For ZnO (wurtzite), the question is which pressure gives a band gap of 0.838 eV, to within 0.008 eV. It is answered with PBE+D3 calculations in CP2K 2026.2. Runs can be performed only at 0, 4, 8 and 12 GPa.

Starting at 0 GPa gives 0.735 eV. The first run used a setting at one end of the available range, and its value was too low. Only settings on one side therefore remain, and the next is 8 GPa, which gives 0.823 eV.

The last step helped but did not reach the target. The next run, at 12 GPa, gives 0.861 eV. The search ends without a match. The target of 0.838 eV falls between the results for neighbouring settings 8 GPa and 12 GPa, yet both miss the tolerance. 8 GPa comes closest, with 0.823 eV, and linear interpolation puts the target near 9.6 GPa.